We search 15 crystals that contain phosphorus for one with a minimum direct gap of 0.74 eV, within 0.06 eV, and calculate each candidate in turn with PBEsol in VASP.

Previous calculations supply the mean nearest-neighbour distance for all candidates. We list them here.

| candidate | mean nearest-neighbour distance (Å) |
|---|---|
| AlGa5P6 (R3) | 2.3535 |
| Ca6AsPN2 (P4/mmm) | 2.5361 |
| Ga2Sb2As3P (Pm) | 2.4562 |
| CuP2 (P2_1/c) | 2.2097 |
| Mg2PBr (P-6m2) | 2.6466 |
| ZnP4 (P4_12_12) | 2.2438 |
| AlTlAsP (Cc) | 2.4517 |
| Hg3PBrO4 (P2_13) | 1.9313 |
| VPO5 (C2/m) | 1.5512 |
| TiCdP2 (R3m) | 2.3702 |
| GaBSbP (P3m1) | 2.1476 |
| NaZnP (P4/nmm) | 2.6368 |
| Ga3In4As2P5 (R3m) | 2.4701 |
| Sr3SbP (Pmm2) | 3.0706 |
| Al2InSbP2 (P3m1) | 2.4311 |

For crystals that contain phosphorus, earlier results link a larger mean nearest-neighbour distance to a smaller minimum direct gap in most cases, and we pick candidates accordingly. The first candidate is GaBSbP, and its minimum direct gap comes out as 0.81 eV. This is too high, so we move to a crystal with a larger mean nearest-neighbour distance: CuP2, with 2.2097 Å. It gives 0.81 eV. The result is too high. Next comes ZnP4, whose mean nearest-neighbour distance is larger at 2.2438 Å, and it yields 0.82 eV. For ZnP4, the value goes the wrong way, which shows that the mean nearest-neighbour distance is not all that counts. Since the value is too high, we try AlGa5P6, which has a larger mean nearest-neighbour distance (2.3535 Å). It gives 1.41 eV. AlGa5P6 moves the result away from the target, which shows the limits of the mean nearest-neighbour distance as a guide. We need a lower result, so we take Mg2PBr, with a larger mean nearest-neighbour distance of 2.6466 Å. The calculation gives 0.78 eV. That makes this crystal the one we want, and we stop here.